We looked for a net spin moment per atom of 0.254 μB, within 0.050 μB, among 9 crystals with the half-Heusler structure. One candidate at a time was calculated with LDA in GPAW 26.7.0.

For each candidate, the density of states near the Fermi level has been calculated previously. The values are collected below.

| candidate | DOS within 0.2 eV of the Fermi level (states/eV per atom) |
|---|---|
| CoNiSi | 1.462 |
| MnNiSb | 0.291 |
| MnCoSb | 0.503 |
| MnPdSb | 0.234 |
| AlCoCu | 0.804 |
| CoMoSi | 1.461 |
| CoRuSi | 1.059 |
| AlCoNi | 1.629 |
| NiMoSi | 1.852 |

For crystals with the half-Heusler structure, earlier results indicate that the net spin moment per atom is mostly smaller where the density of states near the Fermi level is higher. The choice of candidates follows this trend.

MnNiSb was calculated first and gave a net spin moment per atom of 1.325 μB.

The last result exceeded the target. We therefore moved to a higher density of states near the Fermi level and calculated CoNiSi (1.462 states/eV per atom), obtaining 0.265 μB.

It is therefore the crystal that was looked for. The search required two runs.